# Screening crystals that contain germanium by effective hole mass

Using LDA in GPAW 26.7.0, we calculate the effective hole mass of 11 crystals that contain germanium one after another until one reaches 0.6 mₑ within 0.1 mₑ. Before these calculations, the crystal structures are relaxed with PBEsol. We collect the band gap of the candidates, taken from earlier calculations, in the following table.

```
candidate          band gap (eV)
GeSn3O8 (P2/m)              0.83
Si5Ge (P2/m)                0.45
SiGeSn2Se4S4 (C2)           1.46
Ge2SnC3 (Cc)                1.42
Si2GeSnO8 (P-1)             2.43
SiGe2SnO8 (Imm2)            1.69
SiGeSn2O8 (Imm2)            1.61
YTaGe2O8 (I-4m2)            3.58
MgZnGe2O4 (Pm)              1.68
SiGe2SnO8 (Pm)              1.68
ZnGeN2 (R-3m)               0.66
```

We rely on earlier results for crystals that contain germanium, in which a larger band gap mostly accompanies a larger effective hole mass, to select among the candidates. The search begins with Si5Ge, which yields 0.2 mₑ. To bring the value up, we select ZnGeN2, whose band gap of 0.66 eV is larger, and obtain 0.6 mₑ. The result identifies this crystal as the one sought.